**Which of the crystals that contain aluminium has the wanted formation energy?**

Which of 13 crystals that contain aluminium has a formation energy of -0.86 eV/atom, within 0.05 eV/atom? The formation energy is calculated with PBE in VASP 6.6.1, one candidate at a time. The table below lists the volume per atom of every candidate, taken from earlier calculations.

| candidate | structure | volume per atom (Å³) |
|---|---|---|
| Al3NiPtIr | P4mm | 13.5 |
| Al8NiCuIr2 | C222 | 15.3 |
| LaMg2MnAl2 | Cmcm | 22.0 |
| Sm2Al2Fe9Co6 | R-3m | 13.5 |
| Al3BN4 | P-43m | 9.4 |
| Mg10AlTl | C2 | 22.5 |
| YScAl2N4 | Pmm2 | 10.9 |
| Al3Sb2P | I-4m2 | 26.8 |
| AlGa2In3AsP5 | P1 | 23.9 |
| Al5Ni2 | P6_3/mmc | 14.3 |
| Al12SbAsP10 | Amm2 | 21.7 |
| Sc3Al2GaN6 | R3 | 12.8 |
| Al3InAg4 | P-6m2 | 18.0 |

Earlier results for crystals that contain aluminium show that those with a larger volume per atom mostly have a higher formation energy, and this guides the choice.

The search begins with Al8NiCuIr2, whose formation energy is -0.49 eV/atom. Too high. A smaller volume per atom is needed, so YScAl2N4 (10.9 Å³) is next, giving -1.33 eV/atom. Too low. A larger volume per atom is needed, so Al5Ni2 (14.3 Å³) is next, giving -0.42 eV/atom. The last two results, joined by a straight line, point to a volume per atom of about 12.7 Å³. Of those left, Sc3Al2GaN6 with 12.8 Å³ is nearest. It yields -1.29 eV/atom. With the value below the target, Al3NiPtIr is chosen for its larger volume per atom of 13.5 Å³. It yields -0.84 eV/atom. This crystal matches the target of -0.86 eV/atom within the tolerance, so it is the one we were looking for.